Given 11 sheets that contain bismuth, we look for one whose ionisation energy equals 5.191 eV within 0.090 eV, calculating candidates one by one with PBEsol in Quantum ESPRESSO 7.5.

Values of mean nearest-neighbour distance for the candidates, known from earlier calculations, are given in the table.

| candidate | mean nearest-neighbour distance (Å) |
|---|---|
| BiSbSe3 | 2.8039 |
| NaBiCl4 | 2.7137 |
| PbBi2Te4 | 3.1120 |
| BiSbTe3 | 3.0125 |
| LiBiCl4 | 2.6330 |
| AgBiCl4 | 2.6913 |
| GeSnBi4Se8 | 2.8367 |
| Bi2Te2Se | 3.0371 |
| SrBi2Te4 | 3.1408 |
| SnBi2Te4 | 3.0805 |
| GeSnBi4S8 | 2.7202 |

The choice is guided by a trend seen in earlier results for sheets that contain bismuth: a larger mean nearest-neighbour distance mostly comes with a lower ionisation energy.

We begin with BiSbSe3 and obtain 5.579 eV.

This result is too high. A crystal with a larger mean nearest-neighbour distance is tried next. That is GeSnBi4Se8, with a mean nearest-neighbour distance of 2.8367 Å. It gives 5.419 eV.

The value exceeds the target, so the choice moves to a larger mean nearest-neighbour distance. BiSbTe3 (3.0125 Å) gives 5.165 eV.

This is the required crystal. The search took three runs.